# NiPt (P3m1): adjusting the biaxial strain in the (11-20) plane to set the density

To find the biaxial strain in the (11-20) plane at which NiPt (P3m1) has a density of 15.356 g/cm³ (within 0.030 g/cm³), I ran PBE calculations in VASP 6.6.1. We can run the calculations at -1.6, -0.8, 0, +0.8 and +1.6 % and at no other setting.

Starting at 0 %, the result is 15.500 g/cm³. So far the value is too high. The next setting follows from the fact that stretching a crystal usually lowers its density, which points to +1.6 %. Its result is 15.191 g/cm³. A straight line through the last two runs reaches the target at about +0.75 %. The nearest available setting is +0.8 %, which gives 15.349 g/cm³. That meets the target within the tolerance, and the search ends there.